Screening crystals of space group P4/mmm that contain oxygen for a given shear modulus

We searched 14 crystals of space group P4/mmm that contain oxygen for a shear modulus of 88.9 GPa within 3.0 GPa, calculating one candidate at a time with SevenNet-0 in SevenNet 0.13.0.

Each candidate's formation energy, from earlier calculations:

| candidate | formation energy (eV/atom) |
|---|---|
| Ba2ZrHfO6 | -3.3451 |
| ZrHfGe2O6 | -2.0697 |
| KHf2BiO6 | -2.6672 |
| Ba2ScTaO6 | -3.1832 |
| BaSr2Hf3O9 | -3.4073 |
| NaCaO2 | -1.8709 |
| Sr2TaSnO6 | -2.5712 |
| TiNbPb2O6 | -2.1486 |
| ZrHfCO | -1.6802 |
| BaCaRu2O6 | -1.7248 |
| K2TaNbO6 | -2.5855 |
| Ca2TiSnO6 | -2.6142 |
| Ba2LiGaO4 | -2.1417 |
| SnPbSO2 | -0.8600 |

For crystals of space group P4/mmm that contain oxygen, earlier results mostly pair a higher formation energy with a lower shear modulus, and this guides the search.

First up is TiNbPb2O6: 69.6 GPa. Too low. Next is Ca2TiSnO6, with the lower formation energy of -2.6142 eV/atom, giving 89.9 GPa. The target, 88.9 GPa, is met within tolerance, so the search ends with this crystal after two runs.